### Matching a prescribed effective hole mass within crystals of space group P3m1

Among 10 crystals of space group P3m1, one with an effective hole mass of 0.43 mₑ within 0.02 mₑ is sought. Candidates are calculated one after another using r2SCAN+D3(BJ) in VASP. The calculations start from structures that had already been relaxed with PBE+D3(BJ).

The table below lists the band gap of each candidate, taken from earlier calculations.

```
candidate    band gap (eV)
CaPb2I6               2.74
Al2Ga5InTe8           0.43
GaIn3Te2Se2           0.39
Ga4Tl4Se5S3           0.35
ZnPbSeS               0.49
Al2Ga5InS8            1.47
Ga3InSe3S             1.23
Al2Ga5InSe8           1.25
Ga4TeSe3              0.86
Al3Ga5Se6S2           1.30
```

Earlier results for crystals of space group P3m1 show that those with a larger band gap mostly have a larger effective hole mass. This trend guides the choice of candidates.

The search begins with Al2Ga5InTe8, whose effective hole mass comes out as 0.25 mₑ. As the result falls short of the target, the next candidate has a larger band gap. This is Ga4TeSe3, at 0.86 eV, which gives 0.22 mₑ. Contrary to the guide, the result for Ga4TeSe3 lies further from the target. The band gap alone does not decide the outcome, so the search proceeds. Since the result is too low, Al3Ga5Se6S2 is chosen next for its larger band gap (1.30 eV). Its calculation yields 0.44 mₑ. This crystal thus meets the target of 0.43 mₑ within the tolerance and ends the search after three runs.